**Searching films that contain oxygen for a given ionisation energy**

Out of 11 films that contain oxygen, we want the one with an ionisation energy of 5.0 eV, within 0.1 eV. Candidates are calculated in turn with PBEsol, using the unnamed code. Earlier calculations give the mean nearest-neighbour distance of each candidate. The table below lists them.

```
candidate         crystal structure                     film  mean nearest-neighbour distance (Å)
MgZn4O5(110)                 I4/mmm                    4.3 Å                                 2.11
CaMoO4(101)                  I4_1/a                    4.7 Å                                 1.84
Y10Se2O13(100)                    –  11 Å, Se at the surface                                 2.24
SiO2(010)                    Pna2_1                    7.0 Å                                 1.58
LaBiTe2O(110)                P4/nmm                    8.5 Å                                 2.63
ZnGeO3(10-11)                   R-3                    4.1 Å                                 1.89
Na2LiNi3O6(001)                 P-1                    6.2 Å                                 1.97
BaSrZn2S2O2(010)               Amm2                    9.6 Å                                 2.19
Sc2O3(11-20)                  P-3m1                   10.1 Å                                 2.02
InCuO2(11-20)                   R3m                    3.4 Å                                 1.93
GaInO3(100)                    C2/m                    6.4 Å                                 1.91
```

Earlier results for films that contain oxygen show that those with a larger mean nearest-neighbour distance mostly have a lower ionisation energy. We use this to choose the next candidate. The first calculation, for CaMoO4(101), gives an ionisation energy of 7.3 eV. Too high, which points to a larger mean nearest-neighbour distance. Y10Se2O13(100), at 2.24 Å, gives 4.7 eV. Drawing a line through the last two points, the target sits near a mean nearest-neighbour distance of 2.19 Å. BaSrZn2S2O2(010) comes closest with 2.19 Å and gives 4.7 eV. That is too low, so the next pick has a smaller mean nearest-neighbour distance: MgZn4O5(110), at 2.11 Å. It gives 5.0 eV. That is close enough to 5.0 eV. This crystal is the answer, and the search took four runs.